Finding the biaxial strain in the (001) plane that gives Mg4Te2SeS (P-42m) a chosen mean nearest-neighbour distance

The aim is to find the biaxial strain in the (001) plane at which the mean nearest-neighbour distance of Mg4Te2SeS (P-42m) reaches 2.569 Å, within 0.001 Å. Calculations with SCAN in VASP answer this. Only the settings -1, -0.5, 0, +0.5 and +1 % are accessible in the calculations.

At 0 %, the result is 2.575 Å. The last result was too high. The correction follows from the fact that stretching a crystal usually moves its atoms apart. The next run was made at −1 %. This gave 2.569 Å. This result lies within the tolerance, so the search ends here.